This search targets a density of 5.52 g/cm³, within 0.01 g/cm³, for Ga3SbAs2 (Imm2). The variable is the biaxial strain in the (001) plane, and PBEsol calculations in VASP 6.6.1 supply each value. Only the settings -1.5, -0.75, 0, +0.75 and +1.5 % enter the calculations, so the answer must come from among them.

The search starts at 0 %, where the result is 5.42 g/cm³.

The current result is too low, and stretching a crystal usually lowers its density. The next run therefore uses −1.5 % and yields 5.52 g/cm³.

This is within the tolerance of the target value, so the search ends.